At which thickness of a film with (10-10) faces does the ionisation energy of BP (wurtzite) come to 5.04 eV, within 0.01 eV? This is found out here by a series of calculations with r2SCAN, carried out in GPAW. Calculations can be run only at the following settings: 8.3, 11, 13.8 and 16.5 Å.

To begin with, a calculation is made at 8.3 Å. It gives 5.30 eV. The first run was made at an end of the range, and the value obtained was too high. Only the settings on one side therefore remain, so 11 Å is tried next. It gives 5.16 eV.

The direction of the last step was correct, but a larger change is needed. The calculation is therefore repeated at 13.8 Å, and 5.09 eV is found. The last step went in the right direction but not far enough. The next run is therefore made further on, at 16.5 Å, and gives 5.04 eV. The difference from the target, 5.04 eV, is now within the tolerance, so the search can be ended.